**Finding a crystal with a given lattice parameter a among crystals of space group P3m1 that contain nitrogen**

Using rev-vdW-DF2 in VASP, I calculate the lattice parameter a of 9 crystals of space group P3m1 that contain nitrogen one at a time until one reaches 3.19 Å within 0.04 Å.

Below, each candidate is listed with its mean atomic mass, which I already have.

```
candidate,mean atomic mass (u)
Al2GaB3N6,20
As4IN,73
InB2PN2,33
ZnPbNCl,81
GaB2PN2,25
Ga3B3SbN5,36
AlB2PN2,18
Al3B3SbN5,25
InB2AsN2,40
```

Earlier results for crystals of space group P3m1 that contain nitrogen show that those with a higher mean atomic mass mostly have a larger lattice parameter a. I use this to choose the next candidate.

1. For GaB2PN2, the first candidate, the lattice parameter a comes out as 2.59 Å.
2. Too low, so I move to a higher mean atomic mass and pick As4IN (73 u). The result is 3.52 Å.
3. Above the target. A crystal with a lower mean atomic mass comes next, InB2AsN2 with 40 u, giving 2.71 Å.

No untried candidate has a mean atomic mass in the window from 40 u to 73 u, which is where the results and the search rule point. I therefore end the search after three runs. The nearest value came from As4IN: 3.52 Å.